A crystal with the wanted degree of spin polarisation near the Fermi level among crystals of space group R-3m that contain gold

The target was a degree of spin polarisation near the Fermi level of 77.79 %, within 1.00 %. The candidates were 9 crystals of space group R-3m that contain gold. I calculated one at a time, with PBEsol in VASP.

Below is what earlier calculations give for the volume per atom of each candidate.

| candidate | volume per atom (Å³) |
|---|---|
| FeAu | 14.520 |
| FeCo2Au4 | 14.651 |
| Co3Au3Sn2 | 16.381 |
| Zn4CdFeAu2 | 15.005 |
| FeNi2Au | 12.595 |
| CoAu | 14.047 |
| NiAuO2 | 11.153 |
| Ni3Au | 12.372 |
| Zn4CdCoAu2 | 14.775 |

I chose by volume per atom. In earlier results for crystals of space group R-3m that contain gold, crystals with a larger volume per atom mostly have a lower degree of spin polarisation near the Fermi level.

I started with Co3Au3Sn2, which gave 55.41 %. The value was too low, so the next candidate needed a smaller volume per atom. FeAu has 14.520 Å³. Its result was 69.18 %. The result was below the target. So I went to a smaller volume per atom and chose CoAu (14.047 Å³). That gave 77.40 %. That matches 77.79 % within the tolerance. This is the one. It took three runs.